The task is to find a share of Se replaced by Te for CaSe (rock salt). At that share of Se replaced by Te, the volume per atom should be 28.152 Å³, within 0.300 Å³. Calculations with PET-OMat-S in UPET answer this. The settings at which a calculation may be performed are restricted to 0, 25, 50, 75 and 100 %.

The first run is at 75 %. It gives 31.324 Å³. Too high so far. One point cannot show the trend. The next run is at 100 %, and it gives 32.766 Å³. Draw a straight line through the last two results. It meets the target near 20 %. The closest setting is 25 %, which gives 28.192 Å³. The target is 28.152 Å³, and this is within the tolerance. We stop here.